# Which of the films that contain magnesium reaches the wanted electron affinity?

This report follows a search among 10 films that contain magnesium. The target is an electron affinity of 2.997 eV within 0.050 eV, and we calculate each candidate with PBEsol in VASP. The table shows the band gap of every candidate, taken from earlier calculations.

| candidate | crystal structure | film | band gap (eV) |
|---|---|---|---|
| Mg3TeSeS(11-20) | P3m1 | 4.2 Å | 2.980 |
| MgCd2Te2Se(010) | Cm | 9.0 Å | 1.784 |
| MgTe(10-10) | P6_3mc | 3.9 Å | 2.815 |
| MgZnCd2O4(11-20) | P3m1 | 8.5 Å | 0.822 |
| Sr4MgZnN4(100) | Cmmm | 10.8 Å | 0.193 |
| Mg2P2O7(110) | C2/m | 5.0 Å | 4.589 |
| CaMgC2N4(010) | C2/m | 3.4 Å | 3.864 |
| MgF2(100) | rutile | 11.6 Å | 6.461 |
| Mg3HgSe2S2(11-20) | P3m1 | 6.2 Å | 2.088 |
| MgZnHF3(110) | Cmcm | 13.5 Å | 5.082 |

Earlier results for films that contain magnesium show that those with a larger band gap mostly have a smaller electron affinity, and this guides the choice.

We start with CaMgC2N4(010), which gives 1.863 eV.

The result is too low, so we move to a crystal with a smaller band gap: MgZnCd2O4(11-20), with 0.822 eV. It gives 4.764 eV.

The linear estimate through the last two points is a band gap of 2.675 eV. The nearest candidate still open is MgTe(10-10), with 2.815 eV. The result is 3.026 eV.

This is the crystal in question, and the search ends after three runs.